## Finding the biaxial strain in the (0001) plane that gives SiSe2 (P3_121) a chosen in-plane stress

Our task is to find the biaxial strain in the (0001) plane for which the in-plane stress of SiSe2 (P3_121) comes to 0.265 GPa, allowing a deviation of 0.060 GPa. The calculations are done with PBEsol in VASP 6.6.1. Runs were not possible at arbitrary settings. We could use -1, -0.5, +0.5 and +1 % and no others.

Our first calculation is at +1 %. The result is 0.575 GPa. The result so far is too high. Since more stretching needs more tensile stress, the next setting should lie on the side that corrects this, so we ran +0.5 %, which gave 0.297 GPa. This meets the target within the tolerance, and the search stops here. All together, two runs were made.